Pressure as a handle on the lattice parameter a of GeSn2C (Pmn2_1)

For GeSn2C (Pmn2_1), we want the pressure that gives a lattice parameter a of 3.8500 Å within 0.0030 Å. Calculations with PBEsol in VASP settle this. Only the settings 0, 1, 2 and 3 GPa are available for runs.

Starting at 3 GPa, we get 3.8326 Å. So far the result is too low, and pressure usually shortens the lattice parameters. That points to 2 GPa as the next setting. It gives 3.8487 Å. This is within the tolerance, so the search ends here.